Here the question is which of 8 crystals of space group Imm2 gives a band gap of 1.54 eV. A deviation of 0.04 eV is allowed. The band gap is calculated candidate by candidate, using PW91 in SIESTA. These calculations used fixed structures. They had been relaxed earlier with PBEsol. The mean atomic mass is already available for all candidates. The table gives it.

| candidate | mean atomic mass (u) |
|---|---|
| Ta2CN | 97.0 |
| YScAlN3 | 33.8 |
| GaIn2Sb3 | 110.8 |
| GaIn2P3 | 65.4 |
| GaIn2As3 | 87.4 |
| Si3GeSn2 | 65.7 |
| Al2InSbAs2 | 73.4 |
| SiGe2SnO8 | 35.0 |

Among crystals of space group Imm2, a higher mean atomic mass mostly goes with a smaller band gap. Earlier results show this. We use it to pick the next candidate. Start with GaIn2Sb3. The calculation gives 0.00 eV. The value is too low. The next crystal, SiGe2SnO8, has a lower mean atomic mass: 35.0 u. It gives 1.56 eV. The value lies within the tolerance. The crystal we wanted has been found.